Finding a target maximum zone-centre phonon frequency without LO shift among crystals that contain lutetium

The target is a maximum zone-centre phonon frequency without LO shift of 470.7 cm⁻¹, with a tolerance of 10.0 cm⁻¹. The candidates are 9 crystals that contain lutetium. The maximum zone-centre phonon frequency without LO shift comes from PBE calculations in CP2K, one crystal at a time. The table below gives the known mean atomic mass of every candidate.

\begin{tabular}{lrr}
\hline
candidate & structure & mean atomic mass (u) \\
\hline
LuSi2 & P6/mmm & 77.05 \\
Lu3GaO6 & R3 & 69.06 \\
LuNbSi2O8 & I-4m2 & 37.67 \\
LuNiP & half-Heusler & 88.21 \\
RbLuO2 & R-3m & 73.11 \\
LuYO3 & R32 & 62.37 \\
LuScF6 & P2/m & 41.74 \\
LuBi & rock salt & 191.97 \\
LuNi2Ge2 & I4/mmm & 87.52 \\
\hline
\end{tabular}

Within crystals that contain lutetium, the maximum zone-centre phonon frequency without LO shift is mostly lower where the mean atomic mass is higher. Earlier results show this trend. It guides which candidate comes next. The first run is for Lu3GaO6. Its maximum zone-centre phonon frequency without LO shift is 597.7 cm⁻¹. The result is above the target. The next candidate should have a higher mean atomic mass. LuNiP, at 88.21 u, gives 235.5 cm⁻¹. A straight line through the last two results puts the target at a mean atomic mass of about 75.77 u. Of the candidates left, LuSi2 comes nearest, with 77.05 u. It gives 404.4 cm⁻¹. A linear estimate from the last two results gives a mean atomic mass of about 72.67 u. The closest remaining candidate is RbLuO2, at 73.11 u. The result is 472.6 cm⁻¹. The search ends with this crystal, after four runs. Its result is within the tolerance.